**BaAlGeH (P3m1) and share of Ba replaced by Sr: a step-by-step search for a wanted lattice parameter c**

In this example we want to find the share of Ba replaced by Sr at which the lattice parameter c of BaAlGeH (P3m1) comes to 5.04 Å, within 0.01 Å. We answer this with calculations using PET-OMAD-S in UPET 0.3.1. Only 0, 33.3, 66.7 and 100 % are available as settings for the runs, and any answer must be chosen from among them.

A first run at 100 % gives us 4.84 Å.

Since the first run sat at the edge of the available settings and its value was too low, all remaining candidates lie on one side. Of these, 66.7 % comes next, and it gives 4.94 Å.

Using a straight line through the last two points, we estimate that the target lies at about 33 %. The run at 33.3 %, the nearest available setting, yields 5.03 Å.

This is close enough to 5.04 Å to count as a match, so no further runs are needed. In total we made three runs.